Which strain along [0001] under uniaxial stress gives Ru (hcp) a uniaxial stress of -12.265 GPa, within 1.000 GPa? We answer this with PBEsol calculations in VASP 6.6.1. The answer has to come from a fixed set of settings, because runs are possible only at -2, -1, +1 and +2 %.

Our first setting is +2 %. It gives 11.941 GPa.

The value so far is too high. Since more stretching needs more tensile stress, we move to -1 %, which gives -6.082 GPa.

The last two runs, joined by a straight line, put the target at about -2.0 %. We take -2 % as the nearest setting and find -12.514 GPa.

With this value inside the tolerance, the search is complete after three runs.